Biaxial strain in the (100) plane as a control parameter for the mean nearest-neighbour distance of TiVO4 (Cmmm)

Calculations with MACE-MPA-0 in MACE are used to locate the biaxial strain in the (100) plane at which TiVO4 (Cmmm) has a mean nearest-neighbour distance of 1.955 Å, within 0.001 Å. Calculations are available only at -0.8, 0, +0.8 and +1.6 %.

Beginning at 0 %, the calculation returns 1.964 Å. It is known that stretching a crystal usually moves its atoms apart. Given a result that is too high, the search continued with -0.8 %, which gave 1.955 Å. The target of 1.955 Å is met at -0.8 %, where the value is 1.955 Å. The search required two runs.